Calculations with PBEsol in VASP were used to determine at which biaxial strain in the (001) plane the density of Ba2HfTiO6 (P4mm) comes to 7.391 g/cm³, within 0.010 g/cm³. Runs are available at -3.6, -2.4, -1.2 and 0 % and at no other settings, which means the setting in question can only be one of these.

Starting at −3.6 %, the calculation gives 7.564 g/cm³.

It is known that stretching a crystal usually lowers its density. With the current value too high, this pointed the search toward −1.2 %, and the run there gave 7.392 g/cm³. Since the value is within the tolerance, the search ends at this run, having used two runs in total.